### How to tune the minimum direct gap of WSeS (Pm) through the biaxial strain in the (001) plane

Our goal is a minimum direct gap of 1.329 eV for WSeS (Pm), within 0.030 eV, and the setting we can change is the biaxial strain in the (001) plane. We find it by running GFN1-xTB calculations in tblite 0.8.0. The settings available to us are limited to -3.6, -2.4, -1.2 and 0 %, so the search has to stay within these values.

As a starting point we choose -2.4 %, and the calculation gives 1.392 eV.

The value is above the target. With only one result, we do not yet know which direction lowers it, so we try -1.2 % next and get 1.512 eV.

Moving that way took us further from the target. We therefore go to the other side, to -3.6 %. The result is 1.265 eV.

The search ends without a matching setting. The target of 1.329 eV lies between the results for -3.6 % and -2.4 %, which are neighbouring settings, but neither result is within the tolerance. The closer of the two is -2.4 %, with 1.392 eV. A straight line between the two results would reach the target at about -3.0 %.

The table below lists every run described above, in the order in which it was made.

<table>
<tr><th>strain (%)</th><th>minimum direct gap (eV)</th></tr>
<tr><td>-2.4</td><td>1.392</td></tr>
<tr><td>-1.2</td><td>1.512</td></tr>
<tr><td>-3.6</td><td>1.265</td></tr>
</table>